The question here is which of 14 crystals that contain aluminium has an elastic constant C11 of 242.33 GPa, to within 10.00 GPa. I calculated the elastic constant C11 of the candidates one after another with SevenNet-l3i5, using SevenNet 0.13.0. The volume per atom of every candidate is known from earlier calculations and is given in the following table.

```
candidate    structure  volume per atom (Å³)
TiAlN2           P-4m2                11.509
NbAl10W           P312                15.759
Al3CoNiPt         P4mm                12.857
AlCo2Ag2Bi        P3m1                17.929
EuAl9PdRh        P-6m2                18.828
Y2ScAlO6           R-3                11.684
AlTlSiO4          P6_3                15.648
Al2Ga4As3P3       P3m1                22.177
AlCoAgPt          P4mm                14.241
Hf2NbAlN4        I-4m2                10.980
NaAlS2            P3m1                24.246
Al2In4As3N3       P3m1                20.084
La2YAlO6           R-3                13.362
Al2Cu3S6            R3                19.683
```

Among crystals that contain aluminium, a larger volume per atom has in earlier calculations mostly gone together with a lower elastic constant C11, and I relied on this to choose the next candidate.

I began with Y2ScAlO6 and found an elastic constant C11 of 301.93 GPa. The result lies above the target, which calls for a larger volume per atom. I took AlCoAgPt, at 14.241 Å³, and its calculation gave 237.19 GPa. With this result inside the tolerance, I identified this crystal as the one sought.